**Finding the biaxial strain in the (100) plane at which AlAgSe2 (I-42d) reaches a chosen density**

Using the unnamed code with PBE, several runs were made to find the biaxial strain in the (100) plane at which AlAgSe2 (I-42d) has a density of 4.92 g/cm³, allowing a difference of 0.01 g/cm³. It should be kept in mind that runs are possible only at -4.5, -3, -1.5 and 0 %.

The first run, at 0 %, gives 4.81 g/cm³. The current result is too low. From physics it is known that stretching a crystal usually lowers its density. Following this, the next run used -1.5 % and gave 4.87 g/cm³. A straight line through the last two runs reaches the target at about -2.7 %. The nearest setting available is -3 %, which gives 4.93 g/cm³. This result is close enough to the target of 4.92 g/cm³, and the search stops after three runs.